**Target strain normal to the plane for Bi (R-3m): search over biaxial strain in the (11-20) plane**

The biaxial strain in the (11-20) plane is sought at which Bi (R-3m) has a strain normal to the plane of -1.060 %, to within 0.100 %. The strain normal to the plane is calculated with mBEEF using VASP 6.6.1. Calculations are available only at the following settings: -1.6, -0.8, +0.8 and +1.6 %.

A first calculation at -0.8 % gives 0.579 %. It is known that a crystal that is stretched in a plane usually gets thinner across it. As the value was too high, the search moved to +0.8 %, and the result was -0.566 %.

A linear estimate based on the last two runs points to about +1.49 %, and the nearest available setting, +1.6 %, yields -1.065 %. This is within the tolerance, and the search was stopped after three runs.